### Matching a wanted formation energy within a set of crystals that contain gallium

Among 8 crystals that contain gallium, one with a formation energy of -1.71 eV/atom, within 0.08 eV/atom, is sought. Calculations with PBE+U in VASP are run one candidate at a time. The volume per atom of every candidate is known from earlier calculations. We list them below.

<table>
<tr><th>candidate</th><th>structure</th><th>volume per atom (Å³)</th></tr>
<tr><td>Ga4Ni3B3O15</td><td>P1</td><td>11.7</td></tr>
<tr><td>Eu6Ga16Os7</td><td>Fm-3m</td><td>18.6</td></tr>
<tr><td>LiV8GaO16</td><td>P-1</td><td>11.7</td></tr>
<tr><td>GaNi2SbO6</td><td>R3</td><td>10.7</td></tr>
<tr><td>Eu4Ga16Co3</td><td>P4/mmm</td><td>18.7</td></tr>
<tr><td>Nd2MnGaO6</td><td>P2_1/c</td><td>12.3</td></tr>
<tr><td>Ca2GdGa7Ir2</td><td>R-3m</td><td>19.4</td></tr>
<tr><td>EuGa2Te4</td><td>Cccm</td><td>33.9</td></tr>
</table>

For crystals that contain gallium, earlier results link the volume per atom and the formation energy. A larger volume per atom mostly means a higher formation energy. The choice of candidates follows this rule.

1. We start with Ca2GdGa7Ir2, which gives -0.47 eV/atom.
2. The value exceeds the target. GaNi2SbO6, whose volume per atom is smaller at 10.7 Å³, is calculated next. It gives -1.74 eV/atom.

The value fits the target within the tolerance. The search ends after two runs.